### Screening crystals of space group F-43m for a given band gap

The band gap of 9 crystals of space group F-43m is calculated one candidate after another with LDA in ABINIT 10.8.3, until one is within 0.100 eV of 3.277 eV. The calculations used crystal structures relaxed with PBEsol.

Known values of mean atomic mass for each candidate are given in the table.

```
candidate   mean atomic mass (u)
BaTeO4                      54.8
KBaNbPbO6                   57.3
KBaHfNbO6                   54.4
TaNbRuW                    139.7
Mn2CoSb                     72.6
BaSO4                       38.9
BaNaNbSnO6                  46.8
BaSeO4                      46.7
BaNaHfNbO6                  52.8
```

Earlier results for crystals of space group F-43m show that those with a higher mean atomic mass mostly have a smaller band gap. This was used to guide the choice.

The first candidate is KBaHfNbO6, with a band gap of 2.392 eV.

Because the result is too low, BaSO4 is calculated next, as its mean atomic mass of 38.9 u is lower. It gives 4.312 eV.

A straight line through the last two results puts the target at a mean atomic mass of about 47.3 u. Of the candidates left, BaNaNbSnO6 comes nearest, with 46.8 u, and it gives 3.298 eV.

The search ends here, as this crystal fits the target. In total, three runs were made.